## Finding the biaxial strain in the (001) plane that gives GaInN2 (P-4m2) a wanted maximum zone-centre phonon frequency without LO shift

Our aim is to tune the biaxial strain in the (001) plane until the maximum zone-centre phonon frequency without LO shift of GaInN2 (P-4m2) equals 611 cm⁻¹ within 1 cm⁻¹, with every step computed using PET-OMAD-S in UPET 0.3.1. Runs can be made at -0.5, 0, +0.5 and +1 %, but not at values in between or beyond these.

A first calculation at +0.5 % returns 604 cm⁻¹. Because the value falls short of the target and one point alone does not reveal the trend, we add a run at -0.5 %, which yields 613 cm⁻¹. Because the target falls between the values found at -0.5 % and +0.5 %, we next try 0 %, which gives 607 cm⁻¹. In the end, no setting qualifies. The target of 611 cm⁻¹ falls between the results for the adjacent settings -0.5 % and 0 %, and both lie outside the tolerance. The closest result belongs to -0.5 %, namely 613 cm⁻¹, and linear interpolation between the two indicates that the target would be met at about -0.33 %.